Which strain along [11-20] under uniaxial stress gives Li2NbSbO6 (R-3) a mean nearest-neighbour distance of 1.9592 Å, within 0.0010 Å? Runs with PBEsol in the unnamed code are used to find it. Runs are available only at -2, -1, 0, +1 and +2 %.

The first run, at 0 %, gives 1.9695 Å. The last result was too high. The next setting was chosen on the side indicated by a known effect. That effect is that stretching a crystal usually moves its atoms apart. With -1 %, the value is 1.9594 Å. No further runs are needed. The tolerance is met.